**Searching among crystals of four elements for a crystal with a prescribed band gap**

In this protocol the band gap of 12 crystals of four elements is calculated one crystal after the other with PBEsol in Quantum ESPRESSO until one of them reaches 3.0 eV within 0.2 eV. Before these calculations, the crystal structures had been relaxed with PBE. The candidates are listed below together with their mean atomic mass, which is known beforehand.

```json
[
  {"candidate": "LiCNO", "structure": "R3m", "mean atomic mass (u)": 12.2},
  {"candidate": "ZrHfTi2O8", "structure": "I-4m2", "mean atomic mass (u)": 41.1},
  {"candidate": "LaNbPb2O6", "structure": "C2/m", "mean atomic mass (u)": 74.2},
  {"candidate": "YSc2GaN4", "structure": "R3m", "mean atomic mass (u)": 38.1},
  {"candidate": "HfCrWC3", "structure": "P3m1", "mean atomic mass (u)": 75.1},
  {"candidate": "ZrHf2CrN4", "structure": "Pmm2", "mean atomic mass (u)": 69.5},
  {"candidate": "ZrHfTi2O8", "structure": "Amm2", "mean atomic mass (u)": 41.1},
  {"candidate": "Ba2SrZr3O9", "structure": "P4/mmm", "mean atomic mass (u)": 52.0},
  {"candidate": "TaNbAg2O6", "structure": "C2/c", "mean atomic mass (u)": 58.6},
  {"candidate": "YScSi2O7", "structure": "C2/c", "mean atomic mass (u)": 27.5},
  {"candidate": "AlIn5Sb4As2", "structure": "P3m1", "mean atomic mass (u)": 103.2},
  {"candidate": "AgPbOF", "structure": "P4/nmm", "mean atomic mass (u)": 87.5}
]
```

Among crystals of four elements, a higher mean atomic mass has in earlier results mostly gone together with a smaller band gap. The search uses this to decide which candidate to try.

As the first candidate we take TaNbAg2O6. Its band gap comes out at 2.1 eV. The result is below the target, so we continue with ZrHfTi2O8 (I-4m2), a candidate with a lower mean atomic mass (41.1 u), and obtain 3.4 eV. The result is above the target, so we continue with Ba2SrZr3O9, a candidate with a higher mean atomic mass (52.0 u), and obtain 3.1 eV. Since the value falls inside the tolerance, the search ends here with this crystal as the one sought.